Our task is to find, among 13 crystals of space group R-3m that contain oxygen, a crystal with a band gap of 5.490 eV, within 0.200 eV. Each candidate gets its own HSE06@PBE calculation in GPAW. We don't relax the structures in these runs. That step uses PBE, a different method, and happens first.

We already know the mean atomic mass of every candidate, so we list it here:

| candidate | mean atomic mass (u) |
|---|---|
| KBiO2 | 70.0 |
| KLi6BiO6 | 27.6 |
| Si4BiSb3O14 | 41.4 |
| BaSrO2 | 64.2 |
| NaBiO2 | 66.0 |
| LiGaO2 | 27.2 |
| LiBiO2 | 62.0 |
| YAgO2 | 57.2 |
| K2TaNbO6 | 44.8 |
| Zr4BiSb3O14 | 52.9 |
| RbBiO2 | 81.6 |
| LiAlO2 | 16.5 |
| SiCO4 | 17.3 |

For crystals of space group R-3m that contain oxygen, earlier results tell us something useful: when the mean atomic mass is higher, the band gap is mostly smaller. So we let the mean atomic mass steer the search.

We try KLi6BiO6 first and find 2.989 eV. That is too low, so we pick a crystal with a lower mean atomic mass: LiAlO2, at 16.5 u, which gives 7.947 eV. The linear estimate from our last two results points to a mean atomic mass of about 22.0 u. We take SiCO4, nearest at 17.3 u, and get 7.433 eV. The result is above the target, so we go for a higher mean atomic mass. With LiGaO2, at 27.2 u, we get 5.400 eV. That matches what we want, so this crystal is our answer.